For Mn3Co2O5 (R-3m), the question was at which biaxial strain in the (11-20) plane its volume per atom would equal 10.06 Å³, within 0.01 Å³. It was answered with PBE calculations run in VASP. Only -2.25, -1.5, -0.75 and 0 % were available as settings for the runs.

The first run, at 0 %, gave 10.13 Å³.

The value so far was too high. Since stretching a crystal usually gives it more volume, the next run used -1.5 %, which gave 10.06 Å³.

That value was close enough to 10.06 Å³, and the search stopped there, having taken two runs.